The biaxial strain in the (0001) plane at which the density of states near the Fermi level of ReMoSe2S2 (P-6m2) reaches 0.622 states/eV per atom, within 0.010 states/eV per atom, is determined from calculations with PBE+D3(BJ) in GPAW 26.7.0. Only the settings 0, +1.2, +2.4 and +3.6 % could be sampled in the runs.

Starting at 0 %, the calculation yields 0.383 states/eV per atom.

With the first run placed at the extreme setting and its value too low, all remaining candidates lay on one side. Of these, +2.4 % was calculated next and yielded 0.529 states/eV per atom.

A straight line through the last two results reaches the target at about +3.9 %. The nearest available setting, +3.6 %, gives 0.622 states/eV per atom.

This result meets the target within the tolerance. The search was accordingly concluded, three runs having been made in all.